For Si3Ge (P3m1), the biaxial strain in the (0001) plane is sought at which the density equals 3.225 g/cm³ to within 0.020 g/cm³. The calculations use r2SCAN in VASP 6.6.1. Calculations are possible at -3, -1.5, 0, +1.5 and +3 % and at no other settings.

The initial run at 0 % gives a value of 3.150 g/cm³. As stretching a crystal usually lowers its density, and the present result is too low, the setting -3 % lies on the appropriate side. Its run gives 3.315 g/cm³. From a straight line through the last two points, about -1.4 % is expected to meet the target. The nearest setting is -1.5 %, and it gives 3.231 g/cm³. This value meets the tolerance, and no further runs are needed.